YSc2InN4 (I-4m2): finding the strain along [110] under uniaxial stress that gives the wanted transverse strain

Target: a transverse strain of 0.163 % for YSc2InN4 (I-4m2), within 0.030 %. To get there, the strain along [110] under uniaxial stress is changed and each run is calculated in UPET with PET-OMat-S. The available settings are -1.6, -0.8, +0.8 and +1.6 %, and no others can be run.

First run at +1.6 %: -0.347 %.

A crystal that is stretched in one direction usually shrinks across it. With the value too low, that points to -0.8 % as the next setting. Result: 0.167 %.

Close enough to 0.163 %. Stopped after two runs.